Screening crystals of space group Pm that contain germanium for a target mean nearest-neighbour distance

The candidates are 11 crystals of space group Pm that contain germanium. The goal is a mean nearest-neighbour distance of 2.4426 Å, within 0.0200 Å. Each candidate is calculated separately with PET-OMat-S in UPET 0.3.1. The mean atomic mass of every candidate is already known and is listed below.

```json
[
  {"candidate": "Co3PdSi3Ge", "mean atomic mass (u)": 55.0},
  {"candidate": "Si3Ge12Sn", "mean atomic mass (u)": 67.2},
  {"candidate": "HfSi4GeN8", "mean atomic mass (u)": 34.0},
  {"candidate": "ZrHfGeSnO8", "mean atomic mass (u)": 49.1},
  {"candidate": "CoNi2PtSi2Ge2", "mean atomic mass (u)": 71.6},
  {"candidate": "Si5Ge4Pb3C4", "mean atomic mass (u)": 68.8},
  {"candidate": "CoNi3Si3Ge", "mean atomic mass (u)": 49.0},
  {"candidate": "Ni2PtRuGe4", "mean atomic mass (u)": 88.0},
  {"candidate": "Co8Si7Ge", "mean atomic mass (u)": 46.3},
  {"candidate": "CoNi2RuGe4", "mean atomic mass (u)": 71.0},
  {"candidate": "VGeN2F2", "mean atomic mass (u)": 31.6}
]
```

Earlier results cover crystals of space group Pm that contain germanium. They show that a higher mean atomic mass mostly comes with a larger mean nearest-neighbour distance. The workflow uses this to pick candidates.

1. The first calculation is for Si5Ge4Pb3C4. The mean nearest-neighbour distance is 2.1521 Å.
2. This result is too low. The next candidate therefore has a higher mean atomic mass. It is Ni2PtRuGe4, with a mean atomic mass of 88.0 u. Its result is 2.4294 Å.

This is the crystal the search was looking for. It was found after two runs.